We seek the strain along [1-100] under uniaxial stress at which GaInN2 (P3m1) has a transverse strain of 0.22 %. A deviation of 0.04 % is accepted. The transverse strain is calculated with PBEsol, using VASP. Runs are possible at -1.5, -0.75, +0.75 and +1.5 %, and at no other setting.

A first calculation at -1.5 % yields 0.42 %.

So far the result is too high. It is known that a crystal that is stretched in one direction usually shrinks across it. The search therefore moves to -0.75 %. The value there is 0.21 %.

The run at -0.75 % gives 0.21 %, which meets the target of 0.22 %. This required two runs.